Among 11 cadmium-doped crystals, we calculate the change in volume per atom of one candidate at a time with PET-OMat-S in UPET 0.3.1, looking for one within 0.20 % of 3.93 %.

The table below collects the distance to the site's neighbours of each candidate, taken from earlier calculations.

| candidate | crystal structure | defect | mean distance to neighbours (Å) |
|---|---|---|---|
| SnP | rock salt | Cd-doped, cell of 32 atoms | 2.818 |
| Sc3Al2N5 | R-3m | Cd-doped, cell of 40 atoms | 2.292 |
| Al2Mo | Cmmm | Cd-doped, cell of 54 atoms | 2.829 |
| CsAl3 | I-4m2 | Cd-doped, cell of 24 atoms | 2.724 |
| RbLiSe | P4/nmm | Cd-doped, cell of 24 atoms | 2.769 |
| AlIn2Sb3 | P3m1 | Cd-doped, cell of 36 atoms | 2.817 |
| AlGa3O6 | R3 | Cd-doped, cell of 40 atoms | 2.244 |
| GaAlSb2 | R3m | Cd-doped, cell of 28 atoms | 2.805 |
| Li2NbCo3O8 | R-3m | Cd-doped, cell of 28 atoms | 2.253 |
| InAg6Sn | P4/mmm | Cd-doped, cell of 32 atoms | 2.992 |
| NiPd5 | P-3m1 | Cd-doped, cell of 24 atoms | 2.811 |

Among cadmium-doped crystals, a larger distance to the site's neighbours has mostly gone together with a smaller change in volume per atom in earlier results. That helps decide which candidate to try.

We start with Cd-doped NiPd5, which comes out at 1.25 %. The result is below the target, so we turn to a crystal with a smaller distance to the site's neighbours, namely Cd-doped Sc3Al2N5 (2.292 Å), which gives 2.81 %. Since the value falls short, we look for a smaller distance to the site's neighbours and choose Cd-doped AlGa3O6, with 2.244 Å. Its result is 3.95 %. So this is the crystal we set out to find, and it took three runs to get there.